Finding the biaxial strain in the (001) plane that gives TaNbO5 (P2_1/m) a target band gap

The task is to find the biaxial strain in the (001) plane at which TaNbO5 (P2_1/m) has a band gap of 1.93 eV, to within 0.02 eV. The calculations use PBE in SIESTA. Our choice is restricted to -1.5, 0, +1.5 and +3 %, because these are the only settings at which a run can be done.

At 0 %, the starting point, the result is 1.79 eV.

We are below the target and need a second point to find the direction. At +3 % the result is 1.49 eV.

From the last two runs, a straight line suggests -1.4 %. We take the nearest available setting, -1.5 %, and obtain 1.92 eV.

This is close enough to 1.93 eV, so the search is complete after three runs.